Calculations with MACE-MPA-0 in MACE were used to find the biaxial strain in the (0001) plane at which the volume per atom of ScInO3 (P6_3/mmc) is 13.136 Å³, within 0.020 Å³. The setting can only take the values -1, -0.5, 0, +0.5 and +1 %.

First run, at 0 %: 13.182 Å³.

The value so far is too high. Since stretching a crystal usually gives it more volume, the next setting to try is −1 %, which gives 13.018 Å³.

From a linear estimate the target lies at about −0.28 %, so next is −0.5 %, the closest available. It gives 13.101 Å³.

No setting hits the target. −0.5 % and 0 % are neighbours and bracket 13.136 Å³, but neither result is within the tolerance. The closest is −0.5 %, at 13.101 Å³. Linear interpolation between the two puts the target at about −0.28 %.